# Determination of the pressure that gives HgPbS2 (R3m) the required volume per atom

The aim is to find the pressure at which the volume per atom of HgPbS2 (R3m) reaches 21.9 Å³, within 0.1 Å³. This is determined by calculations with PBE+D3(BJ) in ABINIT. Calculations are available only at the following settings: 0, 1.5, 3, 4.5 and 6 GPa.

The first run, at 0 GPa, gives 23.3 Å³. The present value is too high. As pressure lowers the volume per atom, the appropriate next setting is 3 GPa. The calculation at this setting gives 22.4 Å³.

From the last two points, a linear estimate puts the target at roughly 4.7 GPa. Using 4.5 GPa, the nearest available setting, the calculation gives 21.9 Å³. This result is within the tolerance, and the search ends after three runs.